Searching among crystals that contain vanadium for a crystal with a set formation energy

Goal: one of 10 crystals that contain vanadium with a formation energy of -0.6881 eV/atom, within 0.0200 eV/atom. Candidates are calculated singly with MACE-MPA-0 in MACE.

Earlier calculations provide the volume per atom for all candidates, as follows.

```
candidate   structure  volume per atom (Å³)
V6RuGe           Pm-3                 13.23
Zr2V3Fe          R-3m                 16.03
NbVC2          P4/mmm                 10.28
ScNb2VB4         Amm2                 11.08
VMn2Al        Heusler                 12.17
TaV4CN4          P3m1                  9.38
Hf2Ta3V2C7        R3m                 10.94
Nb2VN3           Immm                 10.25
TiVCN             R3m                  9.26
TaVC            P-3m1                 12.50
```

The choice follows what earlier results show for crystals that contain vanadium, namely that the formation energy tends to rise with the volume per atom. My first run is for VMn2Al, and the result is -0.3514 eV/atom. The result is above the target. Next is Nb2VN3, with a smaller volume per atom of 10.25 Å³, which gives -0.9318 eV/atom. A linear estimate from the last two results gives a volume per atom of roughly 11.06 Å³. The closest remaining candidate is ScNb2VB4 (11.08 Å³), which yields -0.6792 eV/atom. With this crystal the search is complete after three runs.